## Adjusting thickness of a film with (11-20) faces to reach a set band gap for YH2Cl (P6/mmm)

This section looks for the thickness of a film with (11-20) faces at which the band gap of YH2Cl (P6/mmm) is 1.03 eV, within 0.09 eV. All runs use PBEsol in VASP. Calculations can be carried out only at the following settings: 3.8, 7.6, 11.4 and 15.2 Å.

The search starts at 3.8 Å, which gives 2.57 eV. With the first run at the end of the available range and its result too high, all remaining candidates lie on one side. 7.6 Å is tried next and gives 1.61 eV. Since the last step was too small, the next run goes further, to 11.4 Å, and gives 1.03 eV. The search is complete, since this value is within the tolerance.